Which of these 9 crystals that contain magnesium has a cohesive energy of 3.950 eV/atom, within 0.060 eV/atom? We calculate the cohesive energy one candidate at a time, using r2SCAN in VASP. The crystal structures were relaxed beforehand with HSE06. Known mean atomic mass for all candidates:

| candidate | mean atomic mass (u) |
|---|---|
| MgZnO2 (P3m1) | 30.42 |
| MgZnS2 (P3m1) | 38.45 |
| MgTe (wurtzite) | 75.95 |
| MgSe (zinc blende) | 51.64 |
| MgSe (rock salt) | 51.64 |
| MgGeO3 (R-3) | 28.99 |
| MgGeN2 (R-3m) | 31.24 |
| MgTe (rock salt) | 75.95 |
| MgCdS2 (P-4m2) | 50.21 |

Earlier results on crystals that contain magnesium are used here. In that group, the cohesive energy is mostly lower where the mean atomic mass is higher. Start: MgZnS2, with a cohesive energy of 3.571 eV/atom. Too low, so we look for a lower mean atomic mass. MgGeO3 has 28.99 u. It gives 5.141 eV/atom. A linear estimate puts the target at about 36.17 u in mean atomic mass. The nearest candidate left is MgGeN2, with 31.24 u. Result: 3.735 eV/atom. Too low. We choose MgZnO2, with a lower mean atomic mass of 30.42 u. It gives 4.454 eV/atom. Summary after four runs: the wanted crystal should have a mean atomic mass from 30.42 u to 31.24 u. This estimate comes from the results and the search rule. No remaining candidate fits the interval. The best result was 3.735 eV/atom, for MgGeN2.